# Searching crystals of space group P2/m for the desired Debye temperature

Among 9 crystals of space group P2/m, the one with a Debye temperature of 359 K, within 9 K, was sought by calculating one candidate after another with SevenNet-0 in SevenNet 0.13.0.

For every candidate, the table below gives the mean atomic mass, which was known beforehand.

| candidate | mean atomic mass (u) |
|---|---|
| In6Co2CuAu3 | 122 |
| In6CoCu2Au3 | 122 |
| Al2WMo3 | 88 |
| ScInO3 | 42 |
| Co3Cu5 | 62 |
| FeNi2Cu | 59 |
| Mn2ZnCoF8 | 32 |
| Al5CoCu3 | 43 |
| Co3Ni4Ag | 65 |

Earlier results for crystals of space group P2/m show that those with a higher mean atomic mass mostly have a lower Debye temperature, and this guided the choice of candidates.

The first candidate is In6CoCu2Au3, whose Debye temperature comes out as 151 K. The value is too low, which points to a crystal with a lower mean atomic mass, and Al5CoCu3, whose mean atomic mass is 43 u, yields 327 K. Being too low, the result leads to Mn2ZnCoF8, a candidate with a lower mean atomic mass of 32 u. Its calculation gives 366 K. That matches 359 K within the tolerance, so this crystal is the one being looked for.